The question is at which biaxial strain in the (100) plane the density of Ta2O5 (Cmmm) reaches 7.77 g/cm³, within 0.02 g/cm³. It is answered by calculations with PBEsol in GPAW 26.7.0. At settings other than -2, -1, 0, +1 and +2 %, no runs could be done.

Starting at 0 %, one obtains 7.57 g/cm³. The current result is too low, and stretching a crystal usually lowers its density. This fixes the side on which the next setting is chosen. At -2 % the calculation gives 7.78 g/cm³. This result is close enough to the target of 7.77 g/cm³, so the search stops here, after two runs in total. The interpolated setting for exactly 7.77 g/cm³ is about -1.90 %.